We want the strain along [0001] under uniaxial stress that brings the uniaxial stress of GaN (wurtzite) to -3.432 GPa, with a tolerance of 0.700 GPa. To find it, we run calculations with PET-OMat-S in UPET at several settings. The available settings are limited to -2, -1, +1 and +2 %.

The first run, at +1 %, gives 3.409 GPa.

The value so far is too high. Since more stretching needs more tensile stress, the next setting should be -2 %. It gives -6.825 GPa.

From the last two results, a straight line suggests about -1.0 %. So we try -1 %, the nearest available setting. The result is -3.454 GPa.

This meets the target of -3.432 GPa within the tolerance, which took three runs in all.